TiSn2Pb3O9 (Pm): the biaxial strain in the (001) plane for a given minimum direct gap

This search looks for the biaxial strain in the (001) plane that gives TiSn2Pb3O9 (Pm) a minimum direct gap of 1.718 eV ± 0.020 eV. The runs are made with PBEsol in GPAW. Runs are possible only at -0.8, 0, +0.8 and +1.6 %.

A first calculation at 0 % yields 1.990 eV.

The result lies above the target. The direction is not yet known from a single run. A second run at +1.6 % gives 1.715 eV. This lies within the tolerance. The search ends after two runs.